### Searching crystals of space group P3m1 that contain phosphorus for a target minimum optical phonon frequency

The question is which of 16 crystals of space group P3m1 that contain phosphorus has a minimum optical phonon frequency of 75 cm⁻¹, within 2 cm⁻¹. I calculated candidates one at a time using PET-OMAD-S in UPET. The mean nearest-neighbour distance of each candidate is already known from earlier calculations, and I list it in the table below.

| candidate | mean nearest-neighbour distance (Å) |
|---|---|
| Ga3SbAsP | 2.4327 |
| AlInP2 | 2.4125 |
| In6As5P | 2.6128 |
| Al6SbAs4P | 2.4562 |
| Al2GaSb2P | 2.5063 |
| AlIn5As3P3 | 2.5369 |
| Ga3SbP2 | 2.3947 |
| AlSbP2 | 2.4343 |
| Al2In6AsP7 | 2.4811 |
| AlIn4BP6 | 2.3700 |
| In6SbAs4P | 2.6289 |
| In6AsPN4 | 2.2446 |
| InB2SbP2 | 2.1463 |
| In2AuP3 | 2.4661 |
| GaBSbP | 2.1400 |
| AlGa3PN3 | 1.9767 |

For crystals of space group P3m1 that contain phosphorus, earlier results point to a pattern: a larger mean nearest-neighbour distance usually comes with a lower minimum optical phonon frequency. That is what I went by here.

I began with AlIn4BP6 and got 36 cm⁻¹.

To bring the value up I chose AlGa3PN3, with a smaller mean nearest-neighbour distance (1.9767 Å). It gives 82 cm⁻¹.

Too high. I moved to GaBSbP, whose mean nearest-neighbour distance is larger at 2.1400 Å, and got 76 cm⁻¹.

That is close enough to 75 cm⁻¹, so the search ends with this crystal.